Let me now determine at which share of Ga replaced by Al the longitudinal speed of sound of ScGa3In2N6 (Cm) equals 6.9 km/s to within 0.1 km/s. I calculate it with PBE, running the unnamed code. The runs I have available cover 0, 33.3, 66.7 and 100 % and nothing in between.

My first calculation is at 0 %. It gives 6.3 km/s.

My first run used a setting at one end of the range, and the value came out too low. That leaves settings on one side only, so I try 33.3 % next, which gives 6.6 km/s.

From a straight line through the two latest points I estimate about 67 %. So I run at 66.7 %, the nearest setting available, and find 6.9 km/s.

That meets the target 6.9 km/s within the tolerance, and I stop.